The question was which share of Na replaced by Li gave NaBr (rock salt) a lattice parameter a of 5.4774 Å, within 0.0300 Å. It was answered with calculations using PBE+D3(BJ) in SIESTA 5.4.2. Calculations could be carried out only at 0, 25, 50, 75 and 100 %.

The search began at 25 %, which gave 5.8074 Å. As the value exceeded the target and one run could not show the direction, a second run was made at 75 %. It returned 5.5580 Å. A straight line through the last two runs reached the target at about 91 %. The nearest setting available was 100 %, which gave 5.4025 Å. The search ended without a setting that met the tolerance. The target of 5.4774 Å lay between the results for the neighbouring settings 75 % and 100 %, but neither was close enough. The closer of the two was 100 %, with 5.4025 Å. A straight line between the two results reached the target at about 88 %.

Each run from the steps above appears in the table below, listed in the order of execution.

```
share replaced (%),a (Å)
25,5.8074
75,5.5580
100,5.4025
```